Among 8 crystals of space group Im-3m that contain rhodium, I searched for one with a lattice parameter a within 0.0700 Å of 5.6912 Å, calculating the candidates one at a time with r2SCAN in VASP. I already had the mean atomic mass for each candidate, as given below.

| candidate | mean atomic mass (u) |
|---|---|
| TiV3Rh12 | 90 |
| Mg4AuRh3 | 75 |
| NbV3Rh12 | 93 |
| Al4Co3Rh | 48 |
| Al4RhRu3 | 64 |
| TaNb3Rh12 | 106 |
| ZrV3Rh12 | 92 |
| Ta3NbRh12 | 117 |

I relied on a trend seen in earlier results for crystals of space group Im-3m that contain rhodium: where the mean atomic mass is higher, the lattice parameter a is mostly larger as well.

1. A first run for TaNb3Rh12 gives 7.7383 Å.
2. The result lies above the target, so the next candidate was Al4Co3Rh, with a lower mean atomic mass of 48 u. Its result is 5.7392 Å.

This crystal is the one I was looking for.